We seek the share of Tl replaced by Ga at which LaMgTl (P-62m) has a density of 6.6 g/cm³ (tolerance 0.1 g/cm³). The density is calculated with PBE, using Quantum ESPRESSO. The runs are restricted to 0, 33.3, 66.7 and 100 %, and no other settings are available.

The first run, at 33.3 %, gives 6.4 g/cm³.

This is too low, and one run does not show which way to go, so a second run is made at 66.7 %. It gives 5.7 g/cm³.

Reversing direction, at 0 % the result is 7.0 g/cm³.

Between the neighbouring settings 0 % and 33.3 % the result passes 6.6 g/cm³, but neither comes within the tolerance. The best available is 33.3 %, giving 6.4 g/cm³. Drawing a straight line between the two results, the target would be reached at about 22 %.